## Finding the pressure that gives ErSc (WC type) the wanted mean nearest-neighbour distance

We looked for the pressure at which the mean nearest-neighbour distance of ErSc (WC type) comes to 3.2241 Å, give or take 0.0090 Å. All runs were done with PBEsol in VASP 6.6.1. The available runs cover 0, 2, 4, 6 and 8 GPa, and nothing in between or beyond.

The search begins at 0 GPa, with a result of 3.3211 Å. The value so far is too high. Since pressure usually brings the atoms closer together, the next setting to try is 2 GPa, which gives 3.2655 Å. From the last two runs, a linear estimate gives roughly 3.5 GPa. The next run is at 4 GPa, the nearest available, and gives 3.2205 Å. This lands within the tolerance around the target of 3.2241 Å, so no further runs are needed.